The task is to find, among 10 films with (100) faces, a crystal whose surface energy is 0.84 J/m² within 0.03 J/m². Calculations with PET-OMAD-S+D3(BJ) in UPET 0.3.1 treat one candidate after another. The table lists the mean nearest-neighbour distance of every candidate, taken from earlier calculations.

| candidate | crystal structure | film | mean nearest-neighbour distance (Å) |
|---|---|---|---|
| Al2GaP3(100) | Imm2 | 3.9 Å | 2.289 |
| AlGa2P3(100) | I-4m2 | 3.9 Å | 2.287 |
| Al3Sb2P(100) | Imm2 | 4.2 Å | 2.415 |
| NaZnAs(100) | P4/nmm | 8.2 Å | 2.612 |
| Al4GaP5(100) | Imm2 | 5.8 Å | 2.325 |
| ScGaN2(100) | Pmn2_1 | 6.7 Å | 1.918 |
| Al3Ga2As3P2(100) | Imm2 | 6.0 Å | 2.367 |
| Al5AsP4(100) | I-4 | 4.4 Å | 2.307 |
| Al3In2As5(100) | Imm2 | 4.1 Å | 2.452 |
| CaTa2O6(100) | P4_2/mnm | 4.9 Å | 1.908 |

Previous work on films with (100) faces shows that their mean nearest-neighbour distances and surface energies mostly move in opposite directions, which guides the selection. The calculation for CaTa2O6(100), the first candidate, gives 1.25 J/m². This is too high, so a crystal with a larger mean nearest-neighbour distance is next: AlGa2P3(100), with 2.287 Å. It gives 1.03 J/m². Too high. The next candidate should have a larger mean nearest-neighbour distance, so we take Al3Sb2P(100) (2.415 Å). Its result is 0.83 J/m². With a value this close to the target of 0.84 J/m², this crystal is the answer, found after three runs.